The question addressed here is at which biaxial strain in the (001) plane the minimum direct gap of AlIn2Sb3 (I-4m2) reaches 0.680 eV, within 0.005 eV, and it is answered by HSE06@PBE calculations in GPAW. The geometries were not relaxed anew here, but taken from an earlier relaxation with r2SCAN. Calculations are available only at -0.5, 0, +0.5 and +1 %, so the answer can be given only in terms of these settings.

At 0 %, the initial run produces 0.766 eV. This value is above the target, and to find out which way to proceed a second run is made at +1 %, which gives 0.682 eV. This lies within the tolerance of the target, and the search therefore ends here.